## Selecting one of the point defects in crystals that contain cerium by its change in volume per atom

Which of 8 point defects in crystals that contain cerium reaches a change in volume per atom of 2.029 %, within 0.100 %? To answer this, I computed the change in volume per atom of one candidate at a time with PBEsol in GPAW.

The distance to the site's neighbours of every candidate is known from earlier calculations and is given in the following table.

```
candidate   crystal structure                                                             defect  mean distance to neighbours (Å)
LaCeFe2Si2               P4mm                                         Ba-doped, cell of 24 atoms                           3.2925
CeB6                    Pm-3m                                         La-doped, cell of 28 atoms                           3.0168
LaCeRu4                 F-43m                                         Ba-doped, cell of 24 atoms                           3.2646
CeNi2Ge2               I4/mmm                                                             10% Ga                           2.4062
CeMo2Si2C                Cmmm  Lu-doped, +1% biaxial strain in the (110) plane, cell of 24 atoms                           2.5877
CeCu2SiGe                I4mm                                                             25% Ni                           2.3447
CeAl2             cubic Laves                                                             25% Zr                           3.2424
CeRuPO                 P4/nmm                                                              25% N                           2.2786
```

For point defects in crystals that contain cerium, previous results indicate that the change in volume per atom is mostly larger when the distance to the site's neighbours is larger. This guided my selection.

The search opened with La-doped CeB6, which yielded 0.730 %. Since the result is below the target, the next candidate was Ba-doped LaCeFe2Si2, with a larger distance to the site's neighbours of 3.2925 Å. This gave 2.386 %. A straight line through the last two results puts the target at a distance to the site's neighbours of about 3.2331 Å. Of the remaining candidates, CeAl2 with 25% Zr comes closest, at 3.2424 Å, and it gave -3.791 %. The value falls short of the target. I therefore chose a candidate with a larger distance to the site's neighbours, namely Ba-doped LaCeRu4 (3.2646 Å), and obtained 2.028 %. This agrees with 2.029 % within the tolerance, so no further candidates needed to be examined.